### Finding the biaxial strain in the (0001) plane at which Fe2Pt3 (R-3m) reaches a target density

The question addressed here is which biaxial strain in the (0001) plane brings the density of Fe2Pt3 (R-3m) to 17.206 g/cm³, to within 0.010 g/cm³, and it is answered by a series of SevenNet-0 calculations with SevenNet 0.13.0. The setup permits computations at -1.5, -1, -0.5 and 0 %, and no further settings are included in the series.

At 0 %, the starting point of the search, the result is 17.011 g/cm³. As the current result is too low and stretching a crystal usually lowers its density, the search continues on the side this indicates, with -1 %. That run gives 17.140 g/cm³. Drawing a straight line through the two most recent results, we estimate that the target is reached near -1.51 %. We therefore run at -1.5 %, the closest available setting, and obtain 17.206 g/cm³. With this value inside the tolerance, the search is complete after three runs.